Which of 11 crystals of space group Pmm2 gives a shear modulus of 24.00 GPa? We accept results within 6.00 GPa. Calculations use PBEsol in the unnamed plane-wave code, one candidate at a time.

For each candidate, the volume per atom is known from earlier calculations. The table lists these values.

\begin{tabular}{lr}
\hline
candidate & volume per atom (Å³) \\
\hline
TiNbCN & 10.532 \\
CuIrWMo & 14.093 \\
NiPdSi2 & 12.676 \\
Al3SbAsP & 23.905 \\
NbV5CoRh & 13.272 \\
Ga2In2Sb3As & 29.910 \\
HfTi2WO8 & 17.307 \\
Zn3HgTe3S & 27.094 \\
Ta2SiGe & 16.067 \\
NbMoN2 & 10.258 \\
PtRhMo2 & 14.548 \\
\hline
\end{tabular}

Earlier results for crystals of space group Pmm2 show a trend. Those with a larger volume per atom mostly have a lower shear modulus. We use this to guide the choice.

We start with TiNbCN. The result is 122.01 GPa. Since the value is too high, we look for a larger volume per atom. HfTi2WO8 has 17.307 Å³. It gives 33.15 GPa. The result is above the target. The next candidate should have a larger volume per atom. We take Al3SbAsP, whose volume per atom is 23.905 Å³, and get 37.08 GPa. The rule of thumb fails for Al3SbAsP. Its result moved away from the target, so the volume per atom is not the whole story. Since the value is too high, we look for a larger volume per atom. Zn3HgTe3S has 27.094 Å³. It gives 22.16 GPa. This crystal matches the target within the tolerance. The search is done.